We are looking among 11 crystals of three elements for one with a longitudinal speed of sound of 3.47 km/s, to within 0.20 km/s. Each candidate is calculated separately with PET-OMat-S+D3(BJ) in UPET.

For every candidate we already know the mean atomic mass. It is listed below.

```
candidate,structure,mean atomic mass (u)
Mg3ZnO4,P4/mmm,25.3
K2SnBr6,Fm-3m,75.1
CaMg2Se3,P-3m1,54.3
KMnF3,cubic perovskite,30.2
Al3GaRu2,C2,58.8
In2AsP,P3m1,83.9
GaIn2N3,Immm,56.9
Cs5Sr2Bi3,I4/mmm,146.7
Al2AsP,P3m1,40.0
In3BiS6,P2_1/m,74.6
LiTlC,half-Heusler,74.4
```

To pick candidates we lean on earlier results for crystals of three elements: those with a higher mean atomic mass mostly have a lower longitudinal speed of sound.

We begin with K2SnBr6 and obtain 2.56 km/s. Since we fell short, we look for a lower mean atomic mass. Al3GaRu2, at 58.8 u, gives 6.53 km/s. The linear estimate says a mean atomic mass of about 71.4 u. We pick LiTlC, whose mean atomic mass of 74.4 u is the closest available, and obtain 4.36 km/s. Too high. The next candidate is In3BiS6, with a higher mean atomic mass of 74.6 u, and it gives 3.54 km/s. That meets the target of 3.47 km/s within the tolerance, and the search stops here.